Calculations with PBEsol in VASP 6.6.1 are used to find out at which biaxial strain in the (0001) plane the minimum direct gap of YSc3InN5 (R3m) equals 1.37 eV, within 0.01 eV. Only the following settings are available for runs: 0, +1.2, +2.4 and +3.6 %.

The run at +1.2 % comes first and gives 1.30 eV.

The first value lies below the target. To learn which way to move, we add a run at +3.6 %, giving 1.40 eV.

Drawing a straight line through the last two results, we expect the target near +2.9 %. We run at +2.4 %, the closest setting available, and obtain 1.37 eV.

That is within the tolerance, and the search is complete.